This search goes through 9 crystals that contain tellurium until one reaches a density of 5.5 g/cm³ within 0.1 g/cm³. Calculations use vdW-DF-cx in SIESTA, one candidate at a time.

Known values of the mean atomic mass for the candidates:

```
candidate	structure	mean atomic mass (u)
AgInTe2	R3m	119.5
WMoTe4	P-6m2	131.7
CdHg4Te5	Imm2	155.3
W4Te3S5	Pm	106.5
TaPtTe2S2	P2/m	115.9
Cd2TeSe	P4/nmm	107.8
KNaAl2Te4	I422	78.3
Ga4TeSe3	P3m1	80.4
NbTe4	P4/mcc	120.7
```

For crystals that contain tellurium, earlier results link a higher mean atomic mass to a higher density in most cases. This trend guides which candidate is tried next.

The search begins with W4Te3S5, whose density is 8.6 g/cm³. Since the value is too high, we choose KNaAl2Te4, whose mean atomic mass is lower at 78.3 u. The result is 4.3 g/cm³. A straight line through the last two results puts the target at a mean atomic mass of about 86.2 u. Of the remaining candidates, Ga4TeSe3 comes nearest (80.4 u) and gives 5.0 g/cm³. The search was aimed at 5.5 g/cm³ and is now closed without a result. Going by the results and the rule used to pick candidates, the mean atomic mass should lie between 80.4 u and 106.5 u. No untried candidate sits in that interval. The best approach came from Ga4TeSe3, with 5.0 g/cm³.